### Screening crystals of space group Pm by minimum direct gap

Among 10 crystals of space group Pm, one with a minimum direct gap of 2.72 eV, within 0.10 eV, is sought. Each candidate gets a separate rSCAN calculation in VASP 6.6.1. Before these calculations, all structures had been relaxed with PBE.

Known mean atomic masses of the candidates:

| candidate | mean atomic mass (u) |
|---|---|
| Zn3PbTeSe2S | 90.12 |
| HfGe5N8 | 46.69 |
| Al3BiO6 | 38.59 |
| SiGe3SnPbN8 | 48.85 |
| ScAl3O6 | 22.19 |
| Zn3HgTeSe2S | 89.29 |
| ZrSiGe3SnN8 | 40.57 |
| AlGa2InSb4 | 96.04 |
| Si2GeSnO8 | 31.29 |
| HfSiGe3SnN8 | 46.80 |

Earlier results for crystals of space group Pm show that a higher mean atomic mass mostly goes with a smaller minimum direct gap. This guides the choice. Candidate one is HfSiGe3SnN8, at 1.83 eV. Since the result lies below the target, ScAl3O6 comes next, with a lower mean atomic mass of 22.19 u. Its value is 3.74 eV. A straight line through the last two results puts the target at a mean atomic mass of about 35.33 u. Of the remaining candidates, Al3BiO6 comes nearest, at 38.59 u, and gives 0.71 eV. By a linear estimate from the last two results, the target lies near a mean atomic mass of 27.71 u. The closest candidate left is Si2GeSnO8 (31.29 u), which yields 2.66 eV. This crystal is the one sought, and the search ends.